## The thickness of a film with (10-10) faces required for a target work function of TaW2 (CdI2 type)

The work function of TaW2 (CdI2 type) should reach 4.36 eV, within 0.01 eV. The thickness of a film with (10-10) faces needed for this is found from PBEsol calculations in VASP. All structures come from an earlier relaxation with PBE. Calculations are available only at the following settings: 3.9, 7.9, 11.8 and 15.8 Å.

A first run is made at 3.9 Å. It gives 4.47 eV. Because the first setting lay at the limit of the range and the value came out too high, only one side is left to search. The run at 7.9 Å gives 4.35 eV. This is within the tolerance, which ends the search after two runs.